Goal: find the biaxial strain in the (0001) plane at which the volume per atom of Bi5SbTe6 (P3m1) is 33.0 Å³, give or take 0.1 Å³. The calculations are done with PBE+D3(BJ) in VASP. Only a fixed set of settings is available for runs, namely -1.5, -0.75, 0, +0.75 and +1.5 %.

Starting at 0 %, we get 33.2 Å³. Running -1.5 % next gives 32.8 Å³. The choice of side comes from the fact that stretching a crystal usually gives it more volume, and the value before it was too high. A straight line through the last two runs reaches the target at about -0.75 %. The nearest available setting is -0.75 %, which gives 33.0 Å³. This falls inside the tolerance, so the search is finished.

Below is the complete run log for this search, in the order the runs were made.

| strain (%) | volume per atom (Å³) |
|---|---|
| 0 | 33.2 |
| -1.5 | 32.8 |
| -0.75 | 33.0 |